### Searching films that contain oxygen for a target electron affinity

Among 13 films that contain oxygen, we search for one whose electron affinity is 3.3 eV within 0.1 eV. The candidates are calculated one by one with r2SCAN+D3(BJ), using the unnamed plane-wave code.

From earlier calculations, the band gap of each candidate is already known. The values are listed below.

```
candidate       crystal structure                    film  band gap (eV)
Zr5S2O8(101)                    –  15 Å, S at the surface          2.580
MgTiO3(11-20)                 R3c                   5.1 Å          3.766
Ag2SeO4(001)                 Fddd                   6.3 Å          1.586
Si5S2O8(10-10)                  –   7 Å, S at the surface          1.823
YTaO4(010)                   P2/c                   5.5 Å          5.306
Ag2CO3(001)                P2_1/m                   9.8 Å          1.336
Ga2O3(100)                   Pbcn                   7.4 Å          3.131
IrO2(110)                I4_1/amd                   5.5 Å          0.332
NbAlO4(010)                  Pbcn                  16.9 Å          3.131
ScTaO4(010)                  P2/c                  17.0 Å          4.562
ZnO(110)                 P4_2/mnm                   9.8 Å          1.542
CO2(001)                 P4_12_12                  12.7 Å          6.314
Rh2O3(0001)                  R-3c                  14.0 Å          0.726
```

In films that contain oxygen, as earlier results show, the electron affinity mostly decreases as the band gap becomes larger. This served as our guide in the search. For IrO2(110), the first candidate, the calculated electron affinity is 5.5 eV. Too high, so we move to a larger band gap. The candidate ScTaO4(010) has 4.562 eV and gives 2.8 eV. The next candidate is chosen with a straight line through the last two results, which meets the target at a band gap of about 3.779 eV. This is closest to MgTiO3(11-20) (3.766 eV), which gives 3.2 eV. That matches the target of 3.3 eV, and the search stops after three runs.